**Finding the biaxial strain in its plane that gives SnS2 (single layer) a chosen maximum zone-centre phonon frequency without LO shift**

In this part I wanted to find out at which biaxial strain in its plane the maximum zone-centre phonon frequency without LO shift of SnS2 (single layer) reaches 328.0 cm⁻¹, within 2.0 cm⁻¹. To answer this I ran calculations with r2SCAN in GPAW 26.7.0. Only 0, +1.5, +3 and +4.5 % could be used as settings in my runs.

The first calculation was at +1.5 %, and the result was 349.8 cm⁻¹. With the value too high and only one point so far, I needed a second run to see the trend. At +4.5 % I got 328.3 cm⁻¹. Since this lies within the tolerance, I took it as the final result and stopped.